### The density of crystals of space group I4/mcm that contain tellurium and a search for a target value

Using VASP 6.6.1 with r2SCAN, the density is calculated for one candidate at a time, to find which of 12 crystals of space group I4/mcm that contain tellurium has a value of 7.768 g/cm³, within 0.100 g/cm³. For every candidate, the mean atomic mass is already available, as shown below.

| candidate | mean atomic mass (u) |
|---|---|
| NaInTe2 | 98.25 |
| GaHgTe2 | 131.38 |
| YTlTe2 | 137.12 |
| GaAgTe2 | 108.20 |
| LiGaTe2 | 82.97 |
| GaInTe2 | 109.94 |
| InTe | 121.21 |
| CdPbTe2 | 143.70 |
| SrTe2 | 114.27 |
| AlInTe2 | 99.25 |
| Tl4PbTe3 | 175.94 |
| AlGaTe2 | 87.98 |

Previous results for crystals of space group I4/mcm that contain tellurium indicate that the density is mostly higher where the mean atomic mass is higher. This relation guided the search.

The first calculation is for InTe and gives 6.037 g/cm³. This is too low, so the next candidate has a higher mean atomic mass: CdPbTe2, with 143.70 u. It gives 7.811 g/cm³. Since this lies within the tolerance, this crystal is the one being searched for.